# Which of the crystals of four elements has the effective electron mass we are after

To find which of 12 crystals of four elements reaches an effective electron mass of 0.267 mₑ (within 0.030 mₑ), I calculated candidates one after the other using PBEsol in Quantum ESPRESSO.

Earlier calculations already give the minimum direct gap of every candidate, listed below.

| candidate | structure | minimum direct gap (eV) |
|---|---|---|
| ScAl2InO6 | P-3m1 | 3.11 |
| Mg2SiSnN4 | I-4 | 2.42 |
| In2GeSnO7 | Cm | 1.80 |
| Zn2AlGa3O8 | R-3m | 2.96 |
| TiSnPb2O6 | R3m | 2.68 |
| Al3In4As4P3 | R3m | 0.42 |
| Cd2Pb3Te2S3 | R3m | 0.79 |
| AlGa7As5P3 | Pm | 0.94 |
| AlIn3B2N6 | Cm | 0.67 |
| Zr2HfTiO8 | C2/m | 2.51 |
| SrTaSbO6 | F-43m | 2.96 |
| Y2GaInO6 | P-6m2 | 2.64 |

Earlier results for crystals of four elements show that those with a larger minimum direct gap mostly have a larger effective electron mass as well, so I used that to guide the choice.

First up was AlIn3B2N6, with a result of 0.209 mₑ.

With the result too low, Cd2Pb3Te2S3 came next because of its larger minimum direct gap (0.79 eV). It gave 0.204 mₑ.

For Cd2Pb3Te2S3 the result went the opposite way from what the minimum direct gap suggested, so the minimum direct gap is not the only factor. Since the result was too low, I moved to a crystal with a larger minimum direct gap, AlGa7As5P3 (0.94 eV), and got 0.071 mₑ.

The result for AlGa7As5P3 moved away from the target, against the rule of thumb, so the minimum direct gap is clearly not all that counts. To bring the value up, I chose In2GeSnO7, with a larger minimum direct gap of 1.80 eV, and it gave 0.226 mₑ.

To bring the value up, I chose Mg2SiSnN4, with a larger minimum direct gap of 2.42 eV, and it gave 0.258 mₑ.

This one fits, and the search ended after five runs.